**Reaching a wanted lattice parameter c in ZnBeGe2N4 (I-4) by adjusting the pressure**

For ZnBeGe2N4 (I-4), we look for the pressure that brings the lattice parameter c to 8.635 Å, allowing a deviation of 0.003 Å, and we do so by running PBEsol calculations in the unnamed plane-wave code. We should keep in mind that runs are possible only at 0, 1.5, 3 and 4.5 GPa.

The first run, at 4.5 GPa, gives 8.597 Å. To correct a value that is too low, we use the fact that pressure usually shortens the lattice parameters. It points to 3 GPa as the next setting, for which we find 8.616 Å. A linear estimate from the last two runs places the target near 1.5 GPa. The nearest setting we can use is 1.5 GPa, and there the calculation gives 8.634 Å. This meets the target of 8.635 Å within the tolerance, which brings the search to an end.